At what biaxial strain in the (001) plane does the volume per atom of MnFe2Ni2Pd (Cm) come to 12.75 Å³, within 0.02 Å³? To find out, calculations were run with SevenNet-l3i5 in SevenNet. Calculations are available only at the settings -1.2, 0, +1.2 and +2.4 %.

The first run, at −1.2 %, gives 12.42 Å³. The value so far is too low. Since stretching a crystal usually gives it more volume, the next run used +1.2 %, which gave 12.67 Å³. A straight line fitted to the previous two runs crosses the target at about +2.0 %. The next calculation uses the closest available setting, +2.4 %, and yields 12.74 Å³. The result falls within the tolerance, which ends the search after three runs.

All of the runs described so far are collected in the following table in the order in which they were made.

```
strain (%)	volume per atom (Å³)
-1.2	12.42
1.2	12.67
2.4	12.74
```